Sought: one of 9 crystals that contain sulfur with a Debye temperature of 264.95 K, within 5.00 K. Candidates are calculated one at a time with PET-OMat-S in UPET. The mean atomic mass of each candidate is already known:

| candidate | structure | mean atomic mass (u) |
|---|---|---|
| BeCdSeS | Cm | 58.11 |
| ZnIn2S4 | P-42m | 60.47 |
| MgCdHg2Te3S | Amm2 | 119.09 |
| LiBiS2 | R-3m | 70.01 |
| Ge4SnTe4S | R3m | 95.17 |
| Sn2Pb3Se3S2 | Cm | 116.01 |
| Zn3Cd5SeS7 | P3m1 | 66.35 |
| BaS | rock salt | 84.70 |
| MgZn5Se2S4 | P3m1 | 53.12 |

Within crystals that contain sulfur, earlier results show mean atomic mass and Debye temperature mostly moving in opposite directions, a higher mean atomic mass with a lower Debye temperature. This guides the search. First candidate: Ge4SnTe4S. Its Debye temperature comes out as 191.96 K. The value falls short of the target, so the next candidate has a lower mean atomic mass. ZnIn2S4, at 60.47 u, gives 264.51 K. The result is within the tolerance. This crystal is the one sought, found after two runs.